# NbO2 (Pbca): strain normal to the plane controlled by biaxial strain in the (001) plane

We sought the biaxial strain in the (001) plane at which the strain normal to the plane of NbO2 (Pbca) reaches −1.0 % within 0.2 %, using MACE-MPA-0 calculations in MACE. Calculations are available only at the following settings: -2, -1, +1 and +2 %.

An initial calculation at +2 % yields −1.7 %. It is known that a crystal that is stretched in a plane usually gets thinner across it. As the value so far was too low, the search moved to +1 %, where the result was −0.9 %. This lies within the tolerance of the target value, and the search therefore stops here. The exact target of −1.0 % corresponds, by interpolation between the runs, to about +1.12 %.